Adjusting biaxial strain in the (001) plane to obtain a given volume per atom for Si2GeN4 (P2_1/m)

I want to find the biaxial strain in the (001) plane at which Si2GeN4 (P2_1/m) has a volume per atom of 11.05 Å³, within 0.02 Å³. For this, I run PBEsol calculations in GPAW. The set of settings I can compute is fixed to -3, -2, -1 and 0 %, and no other setting can be checked.

The first run, at -2 %, gives 10.92 Å³. So far the value is too low. It is known that stretching a crystal usually gives it more volume. I therefore choose -1 % as the next setting and obtain 11.06 Å³.

That meets the target of 11.05 Å³ within the tolerance, and the search ends after two runs. An interpolation between the runs puts exactly 11.05 Å³ at roughly -1.07 %.